Target: a mean nearest-neighbour distance of 2.015 Å, within 0.030 Å, among 12 crystals that contain titanium. Each candidate is calculated in turn with PBEsol in VASP 6.6.1.

Already available for all candidates is the mean atomic mass, shown below.

| candidate | mean atomic mass (u) |
|---|---|
| Ti2PbCN2 (P3m1) | 57.16 |
| TiMnNiO4 (Imma) | 32.21 |
| Ti2TaNbAl12 (Pmmm) | 43.34 |
| YTiS3 (cubic perovskite) | 46.59 |
| ZrTi2VGe4 (Pmmm) | 66.05 |
| TiTaSiC (R3m) | 67.23 |
| Ti2CuMo9 (C2/m) | 85.24 |
| ZrTiVN3 (I4mm) | 38.68 |
| Ti2CuSb3 (P-4m2) | 87.43 |
| Lu2MgTiO6 (P4/mmm) | 51.81 |
| TiGe3O6 (P4/mmm) | 36.18 |
| ZrHf2TiO8 (R3m) | 52.01 |

Guided by earlier results for crystals that contain titanium, where a higher mean atomic mass mostly came with a larger mean nearest-neighbour distance, the search picks candidates accordingly. ZrTi2VGe4 was calculated first and gives 2.599 Å. The value is above target. A lower mean atomic mass should help, so TiMnNiO4 (mean atomic mass 32.21 u) was run next and gives 1.911 Å. Linear estimate from the last two results: a mean atomic mass of about 37.33 u. The closest candidate left is TiGe3O6, at 36.18 u, which yields 2.026 Å. That matches the target of 2.015 Å, and the search ends after three runs.